## Search among crystals that contain tellurium for a crystal with a set density of states at the Fermi level

It is to be found which of 13 crystals that contain tellurium reaches a density of states at the Fermi level of 0.25 states/eV per atom to within 0.02 states/eV per atom. For this, PBEsol calculations in the unnamed plane-wave code are run on one candidate at a time.

The following table gives the mean atomic mass, already known, for each candidate.

```json
[
  {"candidate": "FeTe (rock salt)", "mean atomic mass (u)": 92},
  {"candidate": "CdTe (NiAs type)", "mean atomic mass (u)": 120},
  {"candidate": "CoTe (NiAs type)", "mean atomic mass (u)": 93},
  {"candidate": "Ag2Sb2Te3S3 (Cm)", "mean atomic mass (u)": 94},
  {"candidate": "GeTe (Pnma)", "mean atomic mass (u)": 100},
  {"candidate": "NiTe (NiAs type)", "mean atomic mass (u)": 93},
  {"candidate": "GeTe (NiAs type)", "mean atomic mass (u)": 100},
  {"candidate": "Cd4Te2SeS (P2/m)", "mean atomic mass (u)": 102},
  {"candidate": "CoSb6Te2 (P-62m)", "mean atomic mass (u)": 116},
  {"candidate": "MnTe (rock salt)", "mean atomic mass (u)": 91},
  {"candidate": "ZnTe (rock salt)", "mean atomic mass (u)": 96},
  {"candidate": "AgInTe2 (P3m1)", "mean atomic mass (u)": 119},
  {"candidate": "Nb2TeC (Imm2)", "mean atomic mass (u)": 81}
]
```

Among crystals that contain tellurium, a higher mean atomic mass has mostly been found together with a lower density of states at the Fermi level in earlier results. The choice of the next candidate is guided by this. A first calculation was made for Nb2TeC, giving 0.34 states/eV per atom. That is too high, so the next candidate should have a higher mean atomic mass: MnTe, with a mean atomic mass of 91 u. It gives 0.74 states/eV per atom. Contrary to the rule of thumb, MnTe gave a value further from the target, which shows that the mean atomic mass does not decide the matter alone. The search was then continued. Since the result was too high, Cd4Te2SeS was chosen next for its higher mean atomic mass of 102 u. A value of 0.27 states/eV per atom was obtained. Since this crystal meets the target, it is taken as the result of the search, which required three runs.